Which biaxial strain in the (010) plane brings the band gap of MgSiN2 (Pna2_1) to 4.006 eV? We accept results within 0.020 eV. Each run is done with CP2K at the LDA level. Runs can be done at 0, +1, +2 and +3 % and nowhere else. Any answer has to come from one of these settings.

The first run, at 0 %, gives 4.214 eV. Run one sat at the edge of the available settings. The value it gave was too high. So the search can only move one way from here. Next up is +2 %, which gives 3.996 eV. The result falls within the tolerance. The search is done, with two runs in total. Interpolated between the runs, the setting for exactly 4.006 eV is about +1.91 %.